We search 9 crystals of three elements for a formation energy of -1.079 eV/atom, allowing 0.060 eV/atom. One candidate at a time is calculated with vdW-DF-cx in SIESTA.

The table below lists the mean atomic mass of every candidate, known beforehand.

| candidate | structure | mean atomic mass (u) |
|---|---|---|
| YAl3N4 | Cmmm | 28.2 |
| Li4AgCl5 | I4/mmm | 31.3 |
| Pb4Bi2O | I4/mmm | 180.4 |
| RuSbO3 | R3c | 54.2 |
| WMoN2 | Pmm2 | 77.0 |
| InCuF4 | R-3m | 42.4 |
| K5NaSe3 | P-62m | 50.6 |
| ZrAl2Ru | F-43m | 61.6 |
| K2NiF4 | I4/mmm | 30.4 |

The choice of candidate rests on a trend from earlier results for crystals of three elements. Those with a higher mean atomic mass mostly show a higher formation energy. The calculation for YAl3N4, the first candidate, gives -1.509 eV/atom. Too low, so we move to a higher mean atomic mass. For RuSbO3, with 54.2 u, the result is -1.074 eV/atom. That meets the tolerance. The search ends here after two runs.